## Search among crystals of space group I-42m that contain oxygen for a target Young's modulus

The aim is to find, among 10 crystals of space group I-42m that contain oxygen, one with a Young's modulus of 78 GPa, within 3 GPa. Candidates are calculated one at a time with MACE-MPA-0 in MACE. Earlier calculations give the mean nearest-neighbour distance for each candidate, as listed below.

<table>
<tr><th>candidate</th><th>mean nearest-neighbour distance (Å)</th></tr>
<tr><td>Zn2AgBO4</td><td>1.74</td></tr>
<tr><td>Ba6AlGaO10</td><td>2.24</td></tr>
<tr><td>CaZn3O4</td><td>2.04</td></tr>
<tr><td>Cu2GeO4</td><td>1.84</td></tr>
<tr><td>V2CrO6</td><td>1.84</td></tr>
<tr><td>Zr2HfSiO8</td><td>1.91</td></tr>
<tr><td>TaNb3Ga4O16</td><td>1.99</td></tr>
<tr><td>Be3HgO4</td><td>1.76</td></tr>
<tr><td>Pd4Se3O</td><td>2.28</td></tr>
<tr><td>Zn3CdO4</td><td>2.03</td></tr>
</table>

For crystals of space group I-42m that contain oxygen, earlier results indicate that the Young's modulus is mostly lower where the mean nearest-neighbour distance is larger, which informs the choice of candidate.

Starting with Zr2HfSiO8, the Young's modulus comes out as 86 GPa. Too high. Next comes TaNb3Ga4O16, whose mean nearest-neighbour distance is larger at 1.99 Å, and it gives 136 GPa. The result for TaNb3Ga4O16 moved away from the target, against the rule of thumb, so mean nearest-neighbour distance is not all that counts. The search goes on. Since the result is too high, Pd4Se3O is chosen for its larger mean nearest-neighbour distance (2.28 Å). It gives 40 GPa. Zn3CdO4 follows, as its mean nearest-neighbour distance of 2.03 Å is smaller and the last result was too low. The result is 91 GPa. The last two results, joined by a straight line, suggest a mean nearest-neighbour distance near 2.09 Å. Next is CaZn3O4 (2.04 Å), the closest remaining, with 79 GPa. With the target of 78 GPa met within the tolerance, this crystal is the one that was looked for.